The strain along [100] under uniaxial stress at which LuScTa2O8 (Cm) reaches a desired volume per atom

At which strain along [100] under uniaxial stress does the volume per atom of LuScTa2O8 (Cm) reach 14.42 Å³, within 0.01 Å³? Calculations with PBE in VASP 6.6.1 answer this. We can compute the crystal only at -3, -2, -1 and 0 %.

We start at 0 % and obtain 14.60 Å³.

So far the result is too high, and physics points the way: stretching a crystal usually gives it more volume. The search therefore tries -1 % and obtains 14.54 Å³.

A linear estimate from the last two results points to about -3.0 %. We run the closest setting, -3 %, and get 14.42 Å³.

That meets the target of 14.42 Å³ within the tolerance, so no further runs are needed.